# Finding a crystal with a set density of states near the Fermi level among crystals of space group R3m

We searched 9 crystals of space group R3m for a density of states near the Fermi level of 0.29 states/eV per atom within 0.03 states/eV per atom, running PBEsol in VASP on one candidate at a time.

Earlier calculations had given the volume per atom for every candidate, as listed below.

```
candidate	volume per atom (Å³)
TlAgSe2	28.40
Al2In2SbAs5	27.01
Li4In2CoAg	15.55
In2Pd3PCl	18.59
Al2CoNi	12.55
CoNi2Pd	11.62
V2NiPtSi2	14.61
CoNiSi2Ge2	13.73
Ni3Sn2IN	17.03
```

For crystals of space group R3m, a larger volume per atom had mostly come with a lower density of states near the Fermi level in earlier results, so the search followed that trend.

The search began with Al2CoNi, at 1.04 states/eV per atom. The value exceeded the target, so we moved to a larger volume per atom and took Al2In2SbAs5 (27.01 Å³), which gave 0.28 states/eV per atom. That matched the target of 0.29 states/eV per atom, so the search stopped after two runs.